We now ask at which pressure the lattice parameter b of TiTaSi2 (Pm) reaches 7.4470 Å, to within 0.0030 Å, and we answer this with calculations using r2SCAN in VASP 6.6.1. We should keep in mind that runs are possible only at 0, 2.5, 5 and 7.5 GPa.

At 0 GPa, the first calculation gives a value of 7.4982 Å.

So far the result is too high. Physics tells us that pressure usually shortens the lattice parameters, and following that hint we move to 2.5 GPa, where the value comes out at 7.4785 Å.

If we draw a straight line through the last two results, it meets the target at roughly 6.5 GPa. We therefore run at 7.5 GPa, the closest setting available, and obtain 7.4467 Å.

That falls within the tolerance, so no further runs are needed, and the search is complete after three runs.